At which pressure does the band gap of MgZnSe2 (P6_3mc) come to 1.81 eV, within 0.02 eV? We answer this with LDA calculations in VASP. At present, runs can be done only at 0, 2, 4 and 8 GPa.

The first run, at 0 GPa, gives 1.59 eV.

Since the first run, at an extreme setting, came out too low, settings on only one side are left. Next: 4 GPa, giving 1.81 eV. This is within tolerance of the target, so the search ends.